Screening of crystals that contain lanthanum for a prescribed longitudinal speed of sound

This search determines which of 9 crystals that contain lanthanum reaches a longitudinal speed of sound of 4.19 km/s within 0.10 km/s. The longitudinal speed of sound is obtained with SevenNet-l3i5 in SevenNet, for one candidate per run.

Table: volume per atom of each candidate, taken from earlier calculations.

\begin{tabular}{lrr}
\hline
candidate & structure & volume per atom (Å³) \\
\hline
La4Se3SO4 & Cm & 20.68 \\
LaYTa2O8 & C2 & 13.35 \\
La2FeSiO6 & P-1 & 11.65 \\
NaLaTiO4 & I4mm & 13.15 \\
LaAuPb & P6\_3mc & 27.80 \\
La2ScO2 & I4/mmm & 27.75 \\
La9Pd4Pt2 & P1 & 28.30 \\
LaScTa2O8 & Cm & 13.91 \\
La5YO9 & P3m1 & 16.17 \\
\hline
\end{tabular}

In earlier results for crystals that contain lanthanum, crystals with a larger volume per atom mostly had a lower longitudinal speed of sound, and this is used to direct the search.

For La5YO9, the first crystal calculated, the longitudinal speed of sound comes out as 4.89 km/s.

Above target. Selecting a larger volume per atom: La4Se3SO4, volume per atom 20.68 Å³, result 4.50 km/s.

The value is too high. La2ScO2, with its larger volume per atom of 27.75 Å³, is calculated next and yields 3.69 km/s.

Search terminated without result. From the results so far and the search rule, the sought crystal should have a volume per atom between 20.68 Å³ and 27.75 Å³. None of the untried candidates falls in this interval. Closest value obtained: 4.50 km/s, for La4Se3SO4.